# Selecting from crystals that contain aluminium by their mean nearest-neighbour distances

This section searches 16 crystals that contain aluminium for a crystal with a mean nearest-neighbour distance of 2.3873 Å, to within 0.0400 Å. Each candidate in turn is calculated in UPET with PET-MAD-S 1.6.

The following table gives the mean atomic mass, known already, for all candidates.

| candidate | structure | mean atomic mass (u) |
|---|---|---|
| MgAl | R-3m | 25.6 |
| CsAlH4 | I-4m2 | 27.3 |
| Al5Sb2As3 | Imm2 | 60.3 |
| Al6SbAs5 | P3m1 | 54.9 |
| AlGa4P5 | I-4 | 46.1 |
| Al3AsP2 | Imm2 | 36.3 |
| AlCl3 | Cmcm | 33.3 |
| Sc4AlBN6 | P3m1 | 25.1 |
| LuYAl2O6 | R32 | 41.4 |
| AlInPt | half-Heusler | 112.3 |
| AlBSbAs | Pmm2 | 58.6 |
| La2Al3Ga3Pd4 | P6/mmm | 82.8 |
| Al3Ga2Sb5 | R3m | 82.9 |
| Y2Al5In | I4/mmm | 53.4 |
| HfAl2 | P6/mmm | 77.5 |
| Al5GaSb6 | Pmm2 | 77.9 |

Among crystals that contain aluminium, a higher mean atomic mass has mostly gone together with a larger mean nearest-neighbour distance in earlier results, and the search makes use of this.

Calculated first, Al5GaSb6 has a mean nearest-neighbour distance of 2.6727 Å. With the last value too high, Al6SbAs5 is taken next, as its mean atomic mass (54.9 u) is lower. The calculation yields 2.4743 Å. The linear estimate from the last two results is a mean atomic mass of about 44.8 u. Closest to this among those left is AlGa4P5 at 46.1 u, giving 2.3614 Å. That matches the target of 2.3873 Å within the tolerance, so this is the crystal that was looked for.